Calculations with PBE in VASP were used to establish the pressure at which SiSn3O8 (Cmmm) attained a minimum direct gap of 1.74 eV, with a tolerance of 0.05 eV. The grid of settings comprised 0, 5, 10, 15 and 20 GPa only.

Starting at 0 GPa, we obtained 1.07 eV.
Since the result from the extreme setting used first was too low, all remaining candidates lay on one side of it. The run with 10 GPa followed and yielded 1.55 eV.
According to a linear estimate based on the last two runs, the target lay at about 14.0 GPa. The next run was therefore made at 15 GPa, giving 1.77 eV.
The value was within the tolerance, and the search was complete after three runs.